**SrF2 (fluorite): biaxial strain in the (110) plane for a specified minimum direct gap**

The biaxial strain in the (110) plane that brings the minimum direct gap of SrF2 (fluorite) to 10.252 eV ± 0.008 eV is sought, using G0W0@PBEsol in VASP. Geometries come from an earlier relaxation with PBEsol. Only the following settings are available for runs: -1.5, -0.75, 0, +0.75 and +1.5 %.

Starting at 0 % gives 10.363 eV. This is too high, and one run does not show which direction lowers it. A second run at +0.75 % gives 10.305 eV. The last two runs, joined by a straight line, meet the target at roughly +1.44 %. The next run is at +1.5 %: 10.248 eV. The result lies within the tolerance, and no further runs are needed.